Tuning the maximum lasting d-shell moment of Cr3Pt (Pm-3n) by share of Cr replaced by W

We search for the share of Cr replaced by W that brings the maximum lasting d-shell moment of Cr3Pt (Pm-3n) to 0.89 μB within 0.02 μB, using PBEsol+DMFT in w2dynamics. A relaxation with PBEsol precedes these calculations and fixes the structures. The DMFT results are for the paramagnetic state at 600 K. Runs are available at 0, 33.3, 50 and 83.3 % and at no other setting.

Our first run uses 33.3 % and returns 0.73 μB.

The value lies below the target. With only one run, the direction is unclear, so a second run at 83.3 % follows and gives 0.89 μB.

That meets the target of 0.89 μB within the tolerance, and the search stops after two runs.